**A target maximum zone-centre phonon frequency without LO shift among crystals of three elements**

Among 12 crystals of three elements, one with a maximum zone-centre phonon frequency without LO shift within 10 cm⁻¹ of 367 cm⁻¹ is sought. Calculations with rev-vdW-DF2 in CP2K 2026.2 are run for one candidate at a time. Below, each candidate is shown with its mean atomic mass, which is available in advance.

| candidate | structure | mean atomic mass (u) |
|---|---|---|
| K2PdCl4 | P4/mmm | 46.6 |
| CaHfAs2 | R-3m | 92.1 |
| Li2AlAg | F-43m | 37.2 |
| GeSnO4 | Cmmm | 42.6 |
| LiInTe2 | R3m | 94.2 |
| YSc2N3 | Immm | 36.8 |
| NbSnS4 | P-6m2 | 56.6 |
| ZrSeS | P3m1 | 67.4 |
| ZrHfS4 | I-4m2 | 66.3 |
| TaSnSe4 | P-6m2 | 102.6 |
| TaNbP2 | Imm2 | 84.0 |
| Cs3RbI4 | Im-3m | 124.0 |

For crystals of three elements, earlier results suggest that the maximum zone-centre phonon frequency without LO shift is mostly lower where the mean atomic mass is higher. Candidates are chosen with this in mind.

1. First in line is YSc2N3, with a maximum zone-centre phonon frequency without LO shift of 544 cm⁻¹.
2. That is too high, so a crystal with a higher mean atomic mass comes next: ZrSeS, with 67.4 u. It gives 306 cm⁻¹.
3. The last two results, joined by a straight line, point to a mean atomic mass near 59.6 u. Next is NbSnS4, whose mean atomic mass of 56.6 u is the closest remaining. The result is 359 cm⁻¹.

With this result, the search has found its crystal.